We want to find the pressure at which Ca4SbBr2N (I-4m2) has a lattice parameter c of 12.05 Å, to within 0.02 Å. The calculations are done with PET-OMAD-S in UPET. Keep in mind that calculations are possible at 0, 1, 2, 3 and 4 GPa and at no other settings.

The first run, at 0 GPa, gives 12.28 Å.
Known from physics: pressure usually shortens the lattice parameters. With the current value too high, the search moves to 2 GPa and obtains 12.05 Å.
Since this value is within the tolerance, we stop here, after two runs.